The aim is to find the strain along the line at right angles to a shortest lattice vector under uniaxial stress at which TaSnS4 (single layer) has a work function of 5.47 eV, to within 0.01 eV. Runs are made with PBEsol in Quantum ESPRESSO. Only the following settings can be run: -1.5, -0.75, 0, +0.75 and +1.5 %.

Run 1 is at 0 %. It gives 5.51 eV. The value is above the target. With a single point the direction is not yet known, so we try -1.5 % next and get 5.45 eV. A straight line through the last two runs reaches the target at about -1.00 %. The nearest available setting is -0.75 %, which gives 5.48 eV. That is close enough to the target 5.47 eV, and the search ends after three runs.

For reference, here are the runs described above, listed in the order they were done.

| strain (%) | work function (eV) |
|---|---|
| 0 | 5.51 |
| -1.5 | 5.45 |
| -0.75 | 5.48 |